Which of 12 crystals of space group Fm-3m has a maximum zone-centre phonon frequency without LO shift of 358.35 cm⁻¹, to within 10.00 cm⁻¹? We calculate the maximum zone-centre phonon frequency without LO shift with PBE+D3 in CP2K 2026.2, one candidate at a time. Earlier calculations give the following values of mean nearest-neighbour distance for the candidates.

| candidate | mean nearest-neighbour distance (Å) |
|---|---|
| Cs2InAgBr6 | 2.99 |
| Cs2SnI6 | 3.23 |
| Cs2LiInBr6 | 2.97 |
| Li3Ga | 2.71 |
| Ba2SbPO6 | 2.06 |
| Cs2InAuBr6 | 3.01 |
| Li3Sb | 2.79 |
| Li3Bi | 2.86 |
| Li3Ag | 2.72 |
| Li3Cd | 2.83 |
| Cs2InCuBr6 | 2.92 |
| Li3Au | 2.64 |

To choose the next candidate, we use a trend seen in earlier results for crystals of space group Fm-3m: where the mean nearest-neighbour distance is larger, the maximum zone-centre phonon frequency without LO shift is mostly lower.

First we calculate Cs2InAgBr6 and find 163.10 cm⁻¹.

Too low, then, and so the next candidate should have a smaller mean nearest-neighbour distance. We take Li3Au (2.64 Å) and find 415.70 cm⁻¹.

A linear estimate from the last two results points to a mean nearest-neighbour distance of about 2.72 Å. Of those left, Li3Ag is nearest at 2.72 Å. It gives 386.82 cm⁻¹.

Joining the last two results by a straight line, we expect the target at a mean nearest-neighbour distance near 2.80 Å. The closest remaining candidate is Li3Sb (2.79 Å), which gives 354.41 cm⁻¹.

This value is within the tolerance, so this crystal is the one we wanted.